To find out which pressure gives Ru (hcp) a change in volume per atom of -3.227 %, within 0.200 %, we carry out a series of WC calculations in SIESTA 5.4.2. Calculations are available only at the following settings: 4, 8, 12 and 16 GPa.

Starting at 4 GPa, the result is -1.112 %.

Starting at the limit of the range, the first run gave too high a value. The remaining settings all lie on one side of it. Of these, 8 GPa comes next. Its run gives -2.169 %.

From a linear estimate based on the last two runs, the target should be reached near 12.0 GPa. The closest setting we can use is 12 GPa, and it yields -3.148 %.

The result lies within the tolerance of the target value, so no further runs are needed.

To summarise the procedure, the runs are set out below in the order in which they were carried out.

```
pressure (GPa)  change in volume (%)
4                             -1.112
8                             -2.169
12                            -3.148
```